Rb6BiAs (P4/mmm): pressure required for a target minimum direct gap

At what pressure does the minimum direct gap of Rb6BiAs (P4/mmm) come to 0.62 eV, within 0.03 eV? This is settled by calculations with PBEsol in FLEUR. The crystal structures had been relaxed beforehand with PBE. Calculations are available only at 1.5, 3, 4.5 and 6 GPa.

A first calculation at 3 GPa gives 0.44 eV. This is too low, and a single run does not show which way to go, so a second run is made at 1.5 GPa. It gives 0.23 eV. By a linear estimate from the last two runs, the target lies at about 4.3 GPa. The nearest setting, 4.5 GPa, yields 0.63 eV. This falls within the tolerance, which concludes the search.

The following table gives all runs in the order of their execution.

\begin{tabular}{lr}
\hline
pressure (GPa) & minimum direct gap (eV) \\
\hline
3 & 0.44 \\
1.5 & 0.23 \\
4.5 & 0.63 \\
\hline
\end{tabular}